## Screening crystals of space group Ccce for a chosen value of density of states near the Fermi level

Using PBEsol in VASP, we calculate the density of states near the Fermi level of 11 crystals of space group Ccce one at a time until one reaches 0.25 states/eV per atom, within 0.01 states/eV per atom. Earlier calculations provide the mean nearest-neighbour distance for each of the candidates, which we collect in the table below.

| candidate | mean nearest-neighbour distance (Å) |
|---|---|
| In4Cu | 2.7189 |
| PdSn4 | 2.7786 |
| Al4Cu | 2.4460 |
| AuPb4 | 2.9362 |
| CuSn4 | 2.7543 |
| PtSb4 | 2.8023 |
| In4Au | 2.8313 |
| Cd4Pt | 2.7239 |
| Ag4Au | 2.6900 |
| NiSn4 | 2.6900 |
| PtSi4 | 2.4441 |

For crystals of space group Ccce, earlier results indicate that the mean nearest-neighbour distance and the density of states near the Fermi level mostly rise together, with a larger mean nearest-neighbour distance going with a higher density of states near the Fermi level. We let this guide the search.

Beginning with AuPb4, we find a density of states near the Fermi level of 0.50 states/eV per atom.

The value is too high. A smaller mean nearest-neighbour distance should help, so we take Ag4Au, whose mean nearest-neighbour distance is 2.6900 Å, and obtain 0.25 states/eV per atom.

This is the crystal we were looking for, so the search ends here after two runs.